# Searching among crystals that contain lanthanum for a given formation energy

Which of 10 crystals that contain lanthanum has a formation energy of -2.495 eV/atom, give or take 0.100 eV/atom? To answer this, we calculate the formation energy of one candidate after another, using PBE in SIESTA. The mean atomic mass of every candidate is known in advance and is given in the following table.

\begin{tabular}{lrr}
\hline
candidate & structure & mean atomic mass (u) \\
\hline
LaYMgO4 & I4mm & 45.16 \\
BaLa3Sb3S & P-6m2 & 118.93 \\
Sr2LaIrO6 & R-3 & 60.24 \\
LaFeS3 & cubic perovskite & 58.19 \\
Ba3La2Bi3 & P-4m2 & 164.59 \\
LaNbSi2 & Pmn2\_1 & 72.00 \\
SrLa & WC type & 113.27 \\
K2La2Sn3O10 & I4/mmm & 51.30 \\
La2LuYO6 & P3m1 & 63.77 \\
La2CoNiTe6 & R-3 & 116.10 \\
\hline
\end{tabular}

For crystals that contain lanthanum, earlier results suggest that a higher mean atomic mass mostly goes with a higher formation energy. This trend helps us decide which candidate to try next.

1. We begin the search with SrLa, obtaining a formation energy of 0.086 eV/atom.
2. Because the value is above the target, we look for a lower mean atomic mass and take LaYMgO4 (45.16 u). Its result is -3.185 eV/atom.
3. From the last two results, a linear estimate gives a mean atomic mass of roughly 59.53 u. Among the candidates left, Sr2LaIrO6 is nearest with 60.24 u. The result is -2.451 eV/atom.

This crystal is therefore the one we were looking for, and the search ends here.